**Finding the biaxial strain in the (0001) plane at which ScZn2Al3O8 (R-3m) reaches a target mean nearest-neighbour distance**

Calculations with PBEsol in GPAW are used to find the biaxial strain in the (0001) plane that brings the mean nearest-neighbour distance of ScZn2Al3O8 (R-3m) to 1.947 Å, within 0.001 Å. Calculations can be done at -0.8, 0, +0.8 and +1.6 % and at no other setting.

The search begins at 0 %, with a result of 1.943 Å. It is known that stretching a crystal usually moves its atoms apart. With the current value too low, the search continues at +1.6 %, which yields 1.957 Å.

A straight line through the two latest results crosses the target near +0.46 %. The closest available setting is +0.8 %, and it yields 1.950 Å. Since 0 % and +0.8 % are neighbours and their results bracket 1.947 Å without either falling within the tolerance, the search stops here. Of the two, +0.8 % is closer, at 1.950 Å, and a straight line between them meets the target at about +0.46 %.